Matching a chosen band gap within crystals of space group P2_1/m

Aim: among 8 crystals of space group P2_1/m, find one with a band gap of 2.180 eV, within 0.090 eV. Candidates are calculated one by one with PBE in GPAW. Geometries come from an earlier relaxation with PBEsol.

Each candidate's mean atomic mass is known beforehand. The values are as follows.

\begin{tabular}{lr}
\hline
candidate & mean atomic mass (u) \\
\hline
Pb3TeSe2 & 151 \\
BaSeO3 & 53 \\
Hf2GeN4 & 69 \\
MgSb2 & 89 \\
Hf2SiSn & 126 \\
BaHfAl2O6 & 47 \\
VCo2PtSi2 & 70 \\
BaTiAl2O6 & 34 \\
\hline
\end{tabular}

Earlier results suggest a rule for crystals of space group P2_1/m. Those with a higher mean atomic mass mostly show a smaller band gap, and the next candidate is picked accordingly.

Hf2SiSn is calculated first and gives 0.000 eV. Too low. The next candidate should have a lower mean atomic mass, so BaSeO3 (53 u) is tried. It gives 3.775 eV. Joining the last two points with a straight line gives a mean atomic mass near 84 u. MgSb2, with 89 u, is nearest among the rest and gives 0.000 eV. On a linear estimate the target needs a mean atomic mass of about 68 u. Among the remaining candidates, Hf2GeN4 is closest at 69 u. Its result is 1.524 eV. The search stops here without a result. The target was 2.180 eV. Going by the rule and the values gathered, the mean atomic mass should lie between 53 u and 69 u, yet no candidate still to be tried falls within those bounds. Hf2GeN4 came closest, at 1.524 eV.